The share of Cl replaced by Br at which the effective electron mass of CsCl (CsCl type) reaches 0.316 mₑ, within 0.004 mₑ, is sought. It is determined by calculations with PBEsol in the unnamed code. Only the settings 0, 25, 50, 75 and 100 % can be used for runs.

The initial run is carried out at 25 % and gives 0.324 mₑ.
This is too high. Since one run does not show which direction to take, a second run is made at 50 %, giving 0.314 mₑ.
The result agrees with the target, 0.316 mₑ, to within the tolerance. The search is therefore stopped.
Interpolation between the calculated points places exactly 0.316 mₑ at roughly 45.0 %.